## Matching a desired formation energy within a set of crystals of space group Cm

Among 9 crystals of space group Cm, one with a formation energy of −0.3532 eV/atom (tolerance 0.0200 eV/atom) is sought. Candidates are calculated one after the other with PBEsol in VASP 6.6.1.

The following table lists the volume per atom of each candidate, taken from earlier calculations.

```
candidate,volume per atom (Å³)
NiPdPt2Ir4Si8,14.137
Al6Ni3PtRu2,12.670
Zn3HgTe3Se,28.069
Hf2Si3GeN8,10.364
AlGa2BAs4,20.256
MgCdSe2,27.146
TiSiN2O,13.012
Cd6SeS5,25.358
CdSnPbTeSe2,27.293
```

Since earlier results for crystals of space group Cm show that a larger volume per atom mostly goes with a higher formation energy, the volume per atom serves as a guide in this search.

We start with MgCdSe2, which gives −0.8855 eV/atom. The result lies below the target. We therefore move to a larger volume per atom and calculate Zn3HgTe3Se (28.069 Å³), which yields −0.3571 eV/atom. Since this is within the tolerance of the target, no further crystals need to be examined.